Finding the biaxial strain in the (100) plane that gives WMoPb2O8 (I-4) the desired density

The search described below seeks the biaxial strain in the (100) plane at which WMoPb2O8 (I-4) has a density of 7.388 g/cm³, within 0.010 g/cm³, with every run done with PBE in VASP. Runs are available at -1.5, 0, +1.5 and +3 % and at no other settings, which means the setting in question can only be one of these.

The first run, at 0 %, gives 7.285 g/cm³. It is known that stretching a crystal usually lowers its density. With the current value too low, this pointed the search toward −1.5 %, and the run there gave 7.382 g/cm³. That is close enough to 7.388 g/cm³ to fall within the tolerance, and no further runs were needed.